For LiBeAs (P4/nmm) I wanted the biaxial strain in the (100) plane at which the mean nearest-neighbour distance reaches 2.40 Å, within 0.01 Å. I searched for it with PBEsol calculations in GPAW. The settings are limited to -3, -1.5, 0, +1.5 and +3 %, so any run has to use one of them.

The first run, at 0 %, gave 2.43 Å. The value so far is too high. Since stretching a crystal usually moves its atoms apart, I moved to -1.5 %, which gave 2.40 Å. Since this lies within the tolerance, no further runs were needed. The search took two runs in total.